## The minimum direct gap of crystals of four elements and the choice of a suitable crystal

From 12 crystals of four elements, a crystal is to be identified whose minimum direct gap is 4.795 eV, within 0.200 eV. The minimum direct gap is obtained one candidate at a time from HSE06 calculations in the unnamed code. Before these calculations, the structures were relaxed with PBEsol. For each candidate, the already known mean atomic mass is listed below.

| candidate | structure | mean atomic mass (u) |
|---|---|---|
| LaScAl2O6 | I-42m | 33.38 |
| MgHfAl2O6 | R3 | 35.28 |
| MgGeAsN | P3m1 | 46.47 |
| Ba2NbAlO6 | P4/mmm | 49.05 |
| Zr2HfGeO8 | Pm | 46.80 |
| HgPbAsBr | R3m | 140.65 |
| ScAlInAs3 | Imm2 | 68.59 |
| Mg2Cd2TeS3 | P3m1 | 62.15 |
| NaCuH2O2 | C2 | 20.09 |
| YBi2ClO4 | P4/mmm | 75.79 |
| Y2AlGa2N5 | I-4m2 | 41.43 |
| Na6WSnO8 | P2 | 35.53 |

Among crystals of four elements, the minimum direct gap has in earlier results mostly fallen as the mean atomic mass rises, and the search is guided accordingly.

The search begins with Na6WSnO8. Its minimum direct gap is calculated to be 4.165 eV.

As the value falls short of the target, the next candidate should have a lower mean atomic mass. This is LaScAl2O6, at 33.38 u, which gives 4.699 eV.

The result matches the target of 4.795 eV within the tolerance, so this crystal is the one looked for, found after two runs.